The lattice parameter a of PbTiO3 (cubic perovskite) depends on the pressure, and the task is to find the setting at which it equals 3.914 Å within 0.005 Å. All calculations use PBE in CP2K 2026.2. It should be kept in mind that the runs are restricted to the settings 0, 4, 8 and 16 GPa.

The initial run is made at 0 GPa and gives 3.970 Å. So far the value is too high. Since pressure usually shortens the lattice parameters, the next setting should lie on the side that corrects this, and 4 GPa was chosen. It gave 3.941 Å. Drawing a straight line through the last two runs places the target near 7.7 GPa. The closest setting that can be used is 8 GPa, and there the result is 3.915 Å. With this result the target of 3.914 Å is met within the tolerance, and the search ends.